Selection from crystals of space group Cm by formation energy

We search 11 crystals of space group Cm for one with a formation energy of -1.2659 eV/atom to within 0.0300 eV/atom, computing each candidate in turn with r2SCAN+D3(BJ) in VASP.

For each candidate, the volume per atom is known from earlier calculations and is listed below.

```
candidate    volume per atom (Å³)
Al3B3PN5                     12.1
Ga3Tl3TeSe5                  28.6
ZrSn3Te8                     32.3
In3TeSeS                     31.2
TaNbS4                       19.4
Ga4TeSe3                     26.0
AlB7N8                        9.6
Ga2TeSe                      27.5
TaWTe2S2                     22.0
Sc4Bi2Te8Se                  31.2
ReMoS4                       17.7
```

Earlier results for crystals of space group Cm show that a larger volume per atom mostly goes with a higher formation energy, which guides the choice of candidates. The search begins with Sc4Bi2Te8Se. Its calculated formation energy is -1.0499 eV/atom. The value is too high. Next comes Ga4TeSe3, with a smaller volume per atom of 26.0 Å³, giving -0.5966 eV/atom. Ga4TeSe3 departs from the rule of thumb, as its result lies further from the target. Factors beyond volume per atom play a role. Since the value lies above the target, we choose AlB7N8, a crystal with a smaller volume per atom (9.6 Å³). It returns -1.2563 eV/atom. No further candidates need to be examined, since this crystal meets the tolerance.